For KSn2Cl5 (I4/mcm), we search for the pressure that brings the lattice parameter a to 7.88 Å, allowing a deviation of 0.02 Å. All runs use PBE in the unnamed plane-wave code. Only the following settings are available for runs: 0, 1, 2 and 4 GPa.

We begin at 0 GPa and obtain 8.11 Å. At this stage the value is too high. Physics helps with the next step: pressure usually shortens the lattice parameters. We therefore choose 1 GPa, which gives 7.96 Å. If the value changes linearly, the target lies at about 1.5 GPa. So we take 2 GPa, the nearest setting, and find 7.87 Å. That is within the tolerance, and the search is complete.